## A target maximum zone-centre phonon frequency without LO shift among crystals that contain phosphorus

Which of these 9 crystals that contain phosphorus has a maximum zone-centre phonon frequency without LO shift of 357.01 cm⁻¹, give or take 20.00 cm⁻¹? We go through them one by one, computing the maximum zone-centre phonon frequency without LO shift with PET-OMat-S in UPET 0.3.1.

To start with, this is the volume per atom of each candidate from earlier calculations:

| candidate | volume per atom (Å³) |
|---|---|
| Ga5AsP4 (R3m) | 21.43 |
| MnCoP2 (Pmn2_1) | 11.54 |
| AlTlAsP (P3m1) | 25.77 |
| PtPb3P2 (P1) | 26.48 |
| Ni2AsP (P-6m2) | 13.43 |
| ZnSnSbP (Pmm2) | 27.78 |
| AlB3P4 (P-43m) | 13.98 |
| In6SbAs4P (P3m1) | 30.21 |
| BaSnP2O8 (P-3m1) | 15.33 |

Earlier results for crystals that contain phosphorus show that a larger volume per atom mostly goes with a lower maximum zone-centre phonon frequency without LO shift, and we use that to pick the next candidate.

We start with BaSnP2O8, and its maximum zone-centre phonon frequency without LO shift comes out as 1136.74 cm⁻¹. The result is too high, so a crystal with a larger volume per atom comes next: In6SbAs4P, with a volume per atom of 30.21 Å³. It gives 289.61 cm⁻¹. The linear estimate from the last two results is a volume per atom of about 29.03 Å³. Of those left, ZnSnSbP is nearest, with 27.78 Å³, and it comes out at 275.28 cm⁻¹. Contrary to the rule of thumb, ZnSnSbP ends up further from the target. Clearly more than the volume per atom matters, but the search continues. We're below the target, so we pick AlTlAsP, whose volume per atom of 25.77 Å³ is smaller. That gives 355.90 cm⁻¹. This is the one we wanted, and the search ends after four runs.